Problem: for TmAgGe (P-62m), which biaxial strain in the (0001) plane brings the density to 9.536 g/cm³ within 0.020 g/cm³? Each trial is a MACE-MPA-0 calculation in MACE 0.3.16. Only the settings -4.5, -3, -1.5 and 0 % can be used for runs.

The first run, at −3 %, gives 9.858 g/cm³. With the value too high and given that stretching a crystal usually lowers its density, the search moves to 0 %. Result: 9.530 g/cm³. This matches 9.536 g/cm³ within the tolerance, which ends the search. By interpolating between runs, the value 9.536 g/cm³ itself falls at about −0.05 %.